**Which pressure gives LiZnAs (half-Heusler) the minimum direct gap we want?**

The task is to find the pressure at which LiZnAs (half-Heusler) has a minimum direct gap of 1.772 eV, within 0.050 eV, using PBEsol+D3 calculations in SIESTA. Not every setting is open to calculation. Runs can be carried out at 0, 4, 8, 12 and 16 GPa only.

At 12 GPa, the starting point, the result is 1.612 eV.

Too low, then. To learn which way the value moves, a second calculation at 4 GPa follows, and it yields 1.160 eV.

Drawing a straight line through the last two results points to roughly 14.8 GPa. The closest setting on offer, 16 GPa, yields 1.794 eV.

With that, the target of 1.772 eV is met within the tolerance after three runs.